At which biaxial strain in the (0001) plane does the mean nearest-neighbour distance of TiSiC2 (P3m1) hit 1.940 Å, within 0.001 Å? We find out by running r2SCAN calculations in the unnamed code. The settings available for runs are -1, 0, +1 and +2 %, and only those.

We start at +2 % and get 1.945 Å. So far the result is too high. We know that stretching a crystal usually moves its atoms apart, so that points to +1 % as the next setting. It gives 1.940 Å. Close enough to the target of 1.940 Å, so we are done after two runs.